## Finding a crystal with a target effective electron mass among crystals that contain yttrium

We want to find which of 17 crystals that contain yttrium has an effective electron mass of 0.299 mₑ, within 0.020 mₑ. We calculate the effective electron mass for one candidate at a time with r2SCAN+D3(BJ) in the unnamed plane-wave code. The following table shows the band gap of the candidates, which earlier calculations provide.

```
candidate          band gap (eV)
LuYSe2F2 (R-3m)             2.15
YScV2O8 (I-4)               2.87
NaYZr2O6 (Amm2)             4.07
Y3AlN4 (Pm)                 2.21
YSc2InN4 (I4/mmm)           1.01
LuYAl2O6 (Imm2)             5.14
YInO3 (R32)                 3.30
LaYAl2O6 (I-42m)            4.18
YSc2InN4 (P2/m)             1.19
YSc2AlN4 (I4/mmm)           0.75
YSc2Ga2N5 (Imm2)            1.24
YAl3O6 (R3)                 5.94
LuYIn2O6 (Imm2)             2.74
BaYSe2F (P4/mmm)            1.97
YScGaN3 (P3m1)              1.17
Y5In3O12 (P1)               3.83
YTlO3 (R32)                 1.54
```

To choose the next candidate, I rely on earlier results for crystals that contain yttrium: those with a larger band gap mostly have a larger effective electron mass.

The search opens with Y3AlN4, which gives 0.359 mₑ. Since the last value is too high, the next candidate is BaYSe2F, with a smaller band gap of 1.97 eV. We obtain 0.342 mₑ. With the result above the target, we turn to a smaller band gap. The candidate YTlO3 has a band gap of 1.54 eV and gives 0.294 mₑ. That is close enough to 0.299 mₑ, and the search ends with this crystal.